**Mean nearest-neighbour distance among crystals that contain fluorine**

Which of 9 crystals that contain fluorine has a mean nearest-neighbour distance of 2.32 Å, within 0.05 Å? The mean nearest-neighbour distance is calculated with r2SCAN in the unnamed code, one candidate at a time.

Known values of mean atomic mass for all candidates:

| candidate | structure | mean atomic mass (u) |
|---|---|---|
| ZnSnF6 | R-3 | 37 |
| ZnAgF3 | cubic perovskite | 46 |
| FeSO4F | C2/c | 24 |
| CsKF2 | P4/mmm | 53 |
| Cs3KF4 | Pm-3m | 64 |
| CaZrF6 | Fm-3m | 31 |
| CaHgF3 | R3c | 60 |
| YInF6 | P4/mmm | 40 |
| CsBe2BO3F2 | R32 | 28 |

The search draws on a trend seen earlier for crystals that contain fluorine: a higher mean atomic mass mostly comes with a larger mean nearest-neighbour distance.

The first candidate is ZnAgF3, with a mean nearest-neighbour distance of 2.16 Å.

That is too low, so a crystal with a higher mean atomic mass comes next: CaHgF3, with a mean atomic mass of 60 u. It gives 2.30 Å.

The target of 2.32 Å is reached with CaHgF3, at 2.30 Å, after two runs.